Task: among 10 crystals that contain phosphorus, find one with a Young's modulus of 93 GPa, within 2 GPa. Each candidate is calculated in turn with MACE-MPA-0 in MACE. We already have the volume per atom of each candidate from earlier calculations. They are listed below.

```
candidate,volume per atom (Å³)
In2AsP (P-4m2),28.1
AlGaBP3 (Imm2),17.5
Sc2PI3 (P4/mmm),30.4
Ga2In2SbAs2P (Pmm2),27.3
In4SbAsP2 (P-4m2),29.6
Sc2AlGa3PN5 (P3),13.5
Sr2LaTaP4 (C2/m),24.7
Al3Ga3As4P2 (Pmn2_1),22.6
Al3As2P (I-4m2),22.4
GaTlAsP (I-4m2),25.7
```

Earlier results for crystals that contain phosphorus show that a larger volume per atom mostly goes with a lower Young's modulus. We use this to choose.

The first candidate is In2AsP. Its Young's modulus comes out as 65 GPa.

That is too low. So a crystal with a smaller volume per atom is next: Al3As2P, with 22.4 Å³. It gives 99 GPa.

Linear estimate for the volume per atom: about 23.4 Å³. Nearest remaining candidate: Al3Ga3As4P2, with 22.6 Å³. Result: 99 GPa.

That is too high. So a crystal with a larger volume per atom is next: Sr2LaTaP4, with 24.7 Å³. It gives 94 GPa.

So this is the crystal we wanted. It meets 93 GPa.